# Screening crystals that contain nitrogen for a target bulk modulus

Which of 11 crystals that contain nitrogen reaches a bulk modulus of 237 GPa, within 3 GPa? To answer this, I computed the bulk modulus of one candidate at a time with HSE06 in the unnamed code. The volume per atom of every candidate is known from earlier calculations and is given in the following table.

\begin{tabular}{lrr}
\hline
candidate & structure & volume per atom (Å³) \\
\hline
Sc2AlN3 & I4/mmm & 10.42 \\
Y3InN & Pm-3m & 22.14 \\
Ge3Sn3N8 & Imm2 & 11.44 \\
TaN & rock salt & 10.51 \\
Ti4C3N & Pm-3m & 9.78 \\
SiGe2Sn3N8 & Cm & 11.15 \\
Si3Sn3N8 & Imm2 & 10.58 \\
HfN & rock salt & 11.55 \\
Sc4AlInN6 & Cmmm & 11.08 \\
Si2GeSn3N8 & Cm & 10.86 \\
Sc2InN3 & I4/mmm & 11.73 \\
\hline
\end{tabular}

I chose candidates using a trend seen in earlier results for crystals that contain nitrogen: those with a larger volume per atom mostly have a lower bulk modulus.

I began with TaN and found a bulk modulus of 367 GPa. With the result too high, I selected Y3InN, which has a larger volume per atom of 22.14 Å³. It yielded 92 GPa. Since the result is below the target, the next candidate was Sc2InN3, with a smaller volume per atom of 11.73 Å³. This gave 207 GPa. With the result too low, I selected Si3Sn3N8, which has a smaller volume per atom of 10.58 Å³. It yielded 245 GPa. Drawing a straight line through the two most recent points, I expect the target at a volume per atom of roughly 10.82 Å³. I therefore calculated Si2GeSn3N8, whose volume per atom of 10.86 Å³ is the closest left, and obtained 237 GPa. This matches the target of 237 GPa within the tolerance, so the search ended here after five runs.